## Poisson's ratio of BPO4 (I-4) as a function of biaxial strain in the (100) plane

At which biaxial strain in the (100) plane does the Poisson's ratio of BPO4 (I-4) reach 0.067, within 0.004? We answer this with calculations using PBEsol in Quantum ESPRESSO. Only the following settings can be used in a run: 0, +1, +2 and +3 %.

Run 1 is at 0 % and gives 0.111. The result of the first run, made at the edge of the range of settings, was above the target. This leaves settings on one side only. Of these, +2 % is run next, with the result 0.076. The result moved toward the target but did not reach it. So we go further, to +3 %, and get 0.056. The search ends without a match. The target of 0.067 lies between the results for the neighbouring settings +2 % and +3 %, but neither result is within the tolerance. The closer of the two is +2 %, with 0.076. A straight line between the two results reaches the target at about +2.4 %.